## Adjusting thickness of a hydrogen-capped film with (110) faces to bring Sn (diamond) to a target band gap

Question: at which thickness of a hydrogen-capped film with (110) faces does the band gap of Sn (diamond) reach 0.610 eV, within 0.060 eV? I answer it with r2SCAN+rVV10 calculations in VASP. The geometries come from an earlier relaxation with PBE. The settings available to me are 4.7, 7, 9.4 and 11.7 Å, and no others.

The first setting I try is 4.7 Å. Result: 1.492 eV.

The first run already sat at an end of the available settings and gave a value that is too high. Only one direction is left to try. I took 9.4 Å, which gives 0.619 eV.

9.4 Å meets the target: 0.619 eV, after two runs.